A search was undertaken among 9 crystals that contain gallium for a band gap of 1.4 eV, within 0.1 eV. Candidates are treated individually, with PBEsol in VASP 6.6.1.

Each candidate's mean atomic mass, known beforehand, is given in the following table.

```
candidate      structure  mean atomic mass (u)
Ba4AlGa3Si4H4       P3m1                    56
GaIn3Sb3P            R3m                   101
Li4Al3GaC4         P-43m                    19
Sc2GaN3         P6_3/mmc                    34
LiZnGa2             P2/m                    53
Ga3SbAsP            Imm2                    73
K2Ga2TeSO2          Pmm2                    51
Al3Ga2B3N8            Pm                    23
AlGaTlP3            Imm2                    66
```

Within crystals that contain gallium, earlier results suggest that the band gap is mostly smaller where the mean atomic mass is higher. The candidates are chosen with this in mind.

The first candidate is Ba4AlGa3Si4H4, whose band gap comes out as 0.5 eV. The result lies below the target. Accordingly, Sc2GaN3 was selected, whose mean atomic mass of 34 u is lower. Its calculation yielded 1.5 eV. As this agrees with the target of 1.4 eV, the crystal in question is the one sought, found after two runs.